Search over biaxial strain in the (11-20) plane for a wanted mean nearest-neighbour distance of WO3 (P6/mmm)

The question was at which biaxial strain in the (11-20) plane the mean nearest-neighbour distance of WO3 (P6/mmm) reaches 1.9086 Å, within 0.0020 Å. It was answered by calculations with PBEsol in the unnamed code. The answer has to be looked for among -2.4, -1.2, 0, +1.2 and +2.4 %, since runs are possible at these settings only.

At 0 %, the first run gave 1.9010 Å.
It is known that stretching a crystal usually moves its atoms apart. With the current value too low, the search was therefore moved to +1.2 %, where 1.9099 Å was found.
This agrees with the target of 1.9086 Å within the tolerance. In total, two runs were made.
Exactly 1.9086 Å would be obtained at about +1.02 %, as estimated by interpolation between the runs.